### How the share of Ga replaced by B can bring GaN (zinc blende) to a wanted mean nearest-neighbour distance

In this section I look for the share of Ga replaced by B that brings the mean nearest-neighbour distance of GaN (zinc blende) to 1.6364 Å, within 0.0200 Å, with calculations done in MACE 0.3.16 at the MACE-MPA-0+D3(BJ) level. Only the settings 0, 25, 50, 75 and 100 % were available for the runs.

A first run was made at 100 % and gave 1.5653 Å.

A value below the target was obtained in the first run, which used a setting at one end of the range. The search is therefore continued on the one remaining side, with 75 %. The result is 1.6418 Å.

That is within the tolerance, so this run concluded the search.